We want a crystal with a work function of 4.546 eV, within 0.200 eV, from a list of 9 films that contain oxygen. Method: PBEsol, program: unnamed code, one candidate per run.

Earlier calculations give the mean nearest-neighbour distance for all candidates, collected in this table.

```
candidate      crystal structure                   film  mean nearest-neighbour distance (Å)
CuWO4(010)                  P2/c                 16.6 Å                                1.852
LiOsO3(11-20)               R-3c                  5.1 Å                                1.867
Ba2CuO3(100)                Immm                  9.4 Å                                2.122
InCu3O2(0001)               R-3m                  9.7 Å                                1.913
CsSeO4(001)             I4_1/amd                  7.3 Å                                1.887
LiNiSO(11-20)               P3m1                  4.5 Å                                1.960
TiVO4(010)                    Pc                  4.6 Å                                1.791
CaVO3(100)                     –  8 Å, O at the surface                                1.924
Mg4VO5(001)                 I4/m                  8.5 Å                                2.098
```

In earlier results for films that contain oxygen, those with a larger mean nearest-neighbour distance mostly showed a smaller work function. So we lean on the mean nearest-neighbour distance when choosing.

First candidate: CaVO3(100), with a work function of 3.741 eV. That falls short. Trying a smaller mean nearest-neighbour distance with LiOsO3(11-20) (1.867 Å) gives 5.079 eV. A straight line through the last two results puts the target at a mean nearest-neighbour distance of about 1.890 Å. Of those left, CsSeO4(001) (1.887 Å) is closest, and it gives 7.281 eV. That went the wrong way for CsSeO4(001). Mean nearest-neighbour distance clearly isn't the whole story, but the search goes on. Since the value exceeds the target, the next candidate is InCu3O2(0001), whose mean nearest-neighbour distance is larger at 1.913 Å. Its result is 4.567 eV. This is the crystal we were looking for, found after four runs.